# Control of volume per atom in CaCO3 (Pnma) by share of Ca replaced by Cd

Using r2SCAN in VASP, runs at several settings of the share of Ca replaced by Cd are made until the volume per atom of CaCO3 (Pnma) lies within 0.030 Å³ of 11.925 Å³. The available settings are limited to 0, 25, 50, 75 and 100 %.

We start at 25 %, which gives 12.347 Å³. The value is above the target. Since a single run gives no direction, a second run follows at 50 %, with 12.208 Å³. This step was in the right direction but too short. Continuing to 75 % gives 12.069 Å³. Moving further in the same direction, to 100 %, gives 11.923 Å³. With this result inside the tolerance, the search is complete after four runs.